## Finding the biaxial strain in the (111) plane that gives Cs4SeS4 (P-43m) a chosen density

The aim is to set the biaxial strain in the (111) plane so that Cs4SeS4 (P-43m) reaches a density of 3.62 g/cm³, to within 0.01 g/cm³. Calculations with PBEsol in Quantum ESPRESSO are used for this. Calculations can be run at 0, +1.5, +3 and +4.5 %, and at no other setting.

To begin, we take 0 %. This yields 3.73 g/cm³.

The current value is too high. It is known that stretching a crystal usually lowers its density. This points towards +3 %, which gives 3.62 g/cm³. That lies within the tolerance. The search is complete after two runs.